Calculations with MACE-MPA-0 in MACE search 8 crystals that contain boron for a mean nearest-neighbour distance of 1.99 Å, within 0.02 Å. One candidate is calculated at a time.

Each candidate's mean atomic mass is known beforehand, as listed below.

```
candidate      structure  mean atomic mass (u)
Fe6CoNiB8             Pm                    34
GaB3SbP3             R3m                    40
In2BAsP2           I-4m2                    63
AlFe2B2             Cmmm                    32
FePdB2            Pmn2_1                    46
InBSbAs             Pmm2                    81
Al2In4B2Sb7As       Amm2                    91
B3SbAs2             P3m1                    51
```

Earlier results for crystals that contain boron suggest a rule. A higher mean atomic mass mostly comes with a larger mean nearest-neighbour distance. Candidates were chosen with this in mind. The first calculation, for B3SbAs2, gives 2.10 Å. This lies above the target. A lower mean atomic mass is needed. GaB3SbP3 has 40 u and gives 2.08 Å. The result is too high. The next crystal, AlFe2B2, has a lower mean atomic mass of 32 u. It yields 1.98 Å. The crystal meets the condition. The search took three runs.